Worked example: the biaxial strain in the (010) plane at which Cu5Pd (C2/m) reaches a given density

Here the biaxial strain in the (010) plane is varied until the density of Cu5Pd (C2/m) lies within 0.01 g/cm³ of 9.12 g/cm³. Every run uses PBE and the program VASP 6.6.1. It should be borne in mind that the computations are limited to -0.8, 0, +0.8 and +1.6 %.

The first run, at 0 %, gives 9.28 g/cm³. It is known that stretching a crystal usually lowers its density. With the present result too high, that points us towards +0.8 %, and the calculation there gives 9.21 g/cm³. A linear estimate from the last two runs puts the target at roughly +1.83 %. The nearest setting we can use is +1.6 %, and there the result is 9.12 g/cm³. This is within the tolerance, so the search stops here.

The table that follows lists each run in turn, in the order in which it was made.

```json
[
  {"strain (%)": 0, "density (g/cm³)": 9.28},
  {"strain (%)": 0.8, "density (g/cm³)": 9.21},
  {"strain (%)": 1.6, "density (g/cm³)": 9.12}
]
```